## Target density for Ru2Mo2P3C (P3m1): a scan over biaxial strain in the (0001) plane

This search looks for the biaxial strain in the (0001) plane that brings the density of Ru2Mo2P3C (P3m1) to 7.77 g/cm³. A deviation of up to 0.01 g/cm³ is accepted. All runs use PET-MAD-S 1.6 in UPET. The set of possible settings was limited to 0, +0.75, +1.5 and +2.25 %.

The first run, at 0 %, gives 7.89 g/cm³. The value obtained so far is too high. Since stretching a crystal usually lowers its density, the search moves to +1.5 %. This run gives 7.77 g/cm³. This value meets the target of 7.77 g/cm³ within the tolerance. The search is complete.